The task is to find, among 11 silicon-doped crystals, a crystal whose substitution energy is 6.15 eV, to within 0.20 eV. Each candidate is calculated in turn with r2SCAN in the unnamed code.

Earlier calculations already give the change in volume per atom of each candidate, as listed in the table below.

```
candidate   crystal structure                                                               defect  change in volume (%)
InAg2BiS4              Pmn2_1                                           Si-doped, cell of 32 atoms                  -1.8
Fe                        bcc                                           Si-doped, cell of 32 atoms                  -1.1
GaInSe3                   R32                                           Si-doped, cell of 30 atoms                   0.1
InTlP2                     Cm  Si-doped, −2% biaxial strain in the (11-20) plane, cell of 36 atoms                  -0.7
GaIn3As2P2                R3m                                           Si-doped, cell of 32 atoms                  -0.3
Mg2TiGeO6                  R3                                           Si-doped, cell of 40 atoms                  -1.2
AlGa7N8                    Cm                                           Si-doped, cell of 48 atoms                   3.2
Al6Sb3As2P               P3m1                                           Si-doped, cell of 48 atoms                  -1.2
Th2GaH4                I4/mcm                                           Si-doped, cell of 42 atoms                  -0.5
Co2NiS4              I4_1/amd                                           Si-doped, cell of 28 atoms                   1.3
Zr2CN                    R-3m                                           Si-doped, cell of 32 atoms                   3.0
```

Since earlier results for silicon-doped crystals show that a larger change in volume per atom mostly goes with a higher substitution energy, we can use the change in volume per atom to guide the choice.

1. First we calculate Si-doped GaInSe3 and obtain 1.30 eV.
2. As the value falls short of the target, a crystal with a larger change in volume per atom is chosen next. This is Si-doped AlGa7N8, at 3.2 %, and the result is 6.06 eV.

That is close enough to 6.15 eV, and the search ends with this crystal.